# In search of the right biaxial strain in the (001) plane: the density of Ni2Pt2SiGe3 (Pm)

Using PBE in CP2K, I looked for the biaxial strain in the (001) plane at which the density of Ni2Pt2SiGe3 (Pm) equals 10.513 g/cm³ to within 0.030 g/cm³. The settings available to me were limited to -3, -1.5, 0, +1.5 and +3 %.

The first calculation, at -3 %, comes out at 10.625 g/cm³. So far the value was too high. It is well established that stretching a crystal usually lowers its density, so the next setting to try was -1.5 %, and it gave 10.494 g/cm³. Since this is within the tolerance, there was no need for another run. Between the runs, an interpolation puts the exact value of 10.513 g/cm³ at roughly -1.72 %.